Among 10 crystals of space group P3m1, find one with an effective hole mass of 0.57 mₑ to within 0.02 mₑ. Each candidate needs its own PBEsol calculation in GPAW.

Earlier calculations give the band gap of each candidate. They are listed below.

\begin{tabular}{lr}
\hline
candidate & band gap (eV) \\
\hline
Cu4BrCl3 & 0.500 \\
Sn4TeSe4S3 & 0.462 \\
Si7SnC8 & 0.722 \\
Zn2Sn2SeS3 & 0.562 \\
Cd5HgSeS5 & 0.428 \\
ZrSi7C8 & 0.808 \\
CaZnHgS3 & 0.771 \\
Zr2Si3C5 & 0.791 \\
MgZn5Te3S3 & 0.429 \\
Mg2Cd2TeS3 & 0.357 \\
\hline
\end{tabular}

We use a rule from earlier results for crystals of space group P3m1. A larger band gap usually comes with a larger effective hole mass. This guides the choice. The first candidate is Si7SnC8. Its effective hole mass comes out at 0.61 mₑ. Too high. The next candidate should have a smaller band gap. We take Cu4BrCl3 (0.500 eV), which gives 0.64 mₑ. So Cu4BrCl3 moved us away from the target. The rule of thumb fails here, and the band gap is not the whole story. The search goes on. A smaller band gap should bring the value down. So we try MgZn5Te3S3, at 0.429 eV. The result is 0.25 mₑ. The last two results, joined by a straight line, point to a band gap of roughly 0.487 eV. Next: Sn4TeSe4S3 (0.462 eV), result 0.58 mₑ. So this crystal is the one sought. We stop here.